Which of 12 crystals of space group P6_3/mcm reaches a density of 3.84 g/cm³, within 0.30 g/cm³, is settled by calculation. With LDA in VASP 6.6.1, the candidates are treated one at a time.

The following table lists the known mean atomic mass of every candidate.

```
candidate  mean atomic mass (u)
Hf3Ga3Mo2                117.07
Zr5Si3                    67.55
Nb5C6                     48.78
Hf5Si3                   122.09
Nb5P6                     59.12
In2Si3O9                  32.71
Lu2Si3O9                  41.30
Ta3MnS6                   79.01
Zr5Sn3O                   92.03
Nb5N6                     49.87
Hf3Ti2Ga3                105.05
Y2Si3O9                   29.00
```

The choice is guided by what earlier results show for crystals of space group P6_3/mcm: a higher mean atomic mass usually comes with a higher density.

We begin with Lu2Si3O9 and obtain 5.46 g/cm³. The result lies above the target. We therefore turn to a crystal with a lower mean atomic mass, namely Y2Si3O9 (29.00 u), and obtain 3.72 g/cm³. The result meets the target of 3.84 g/cm³ within the tolerance, and this crystal is the one sought.